I wanted to find out which of 11 crystals with the zinc-blende structure had a maximum zone-centre phonon frequency without LO shift of 528 cm⁻¹, within 20 cm⁻¹. The candidates were calculated one at a time with r2SCAN in VASP.

Earlier calculations had given the volume per atom for each candidate, as shown in the following table.

| candidate | volume per atom (Å³) |
|---|---|
| AlSb | 29.557 |
| SiC | 10.326 |
| CoN | 9.393 |
| VN | 10.731 |
| NbGe | 24.717 |
| MgTe | 33.706 |
| GaP | 20.259 |
| TaN | 13.310 |
| MnN | 9.469 |
| NiN | 9.826 |
| BP | 11.635 |

For crystals with the zinc-blende structure, earlier results had shown that a larger volume per atom mostly went with a lower maximum zone-centre phonon frequency without LO shift. The next candidate was chosen with this in mind.

First, TaN was calculated, giving a maximum zone-centre phonon frequency without LO shift of 365 cm⁻¹. Since the result was below the target, I moved to a smaller volume per atom and took CoN (9.393 Å³). This gave 648 cm⁻¹. The last two results, joined by a straight line, pointed to a volume per atom of about 11.054 Å³. The next candidate was therefore VN, with 10.731 Å³, and it gave 532 cm⁻¹. Since this was close enough to 528 cm⁻¹, this crystal was the one looked for and the search ended after three runs.